## Finding the biaxial strain in the (0001) plane that gives ScAlO3 (R32) a chosen strain normal to the plane

The aim is to find the biaxial strain in the (0001) plane at which ScAlO3 (R32) has a strain normal to the plane of 1.6 %, within 0.2 %. The runs were made with PET-OMAD-S+D3(BJ) in UPET 0.3.1. Runs are possible at -2, -1, +1 and +2 %, and not at any setting in between.

Starting at +2 %, the calculation gives -1.5 %. It is known that a crystal that is stretched in a plane usually gets thinner across it. As the value obtained so far is too low, the search moves to -1 %, and the result there is 0.9 %. A straight line through the last two runs reaches the target at about -1.9 %. The nearest available setting is -2 %, which gives 1.7 %. Since this falls within the tolerance, the search is complete after three runs.